Minimum direct gap of AlCu2BS4 (I-4) as a function of biaxial strain in the (001) plane

The question is which biaxial strain in the (001) plane brings the minimum direct gap of AlCu2BS4 (I-4) to 2.083 eV, within 0.007 eV. It is answered by SCAN calculations carried out with VASP 6.6.1. Structural relaxation had been carried out beforehand with HSE06. Runs are available at -0.8, 0, +0.8 and +1.6 % and at no intermediate or further settings.

A first run at +0.8 % results in 2.121 eV. The value is above the target, and the direction of change is not yet known, so a second run is done at +1.6 %, giving 2.080 eV. This is within the tolerance, so the search ends after two runs. By interpolation between the runs, the value 2.083 eV corresponds to about +1.541 %.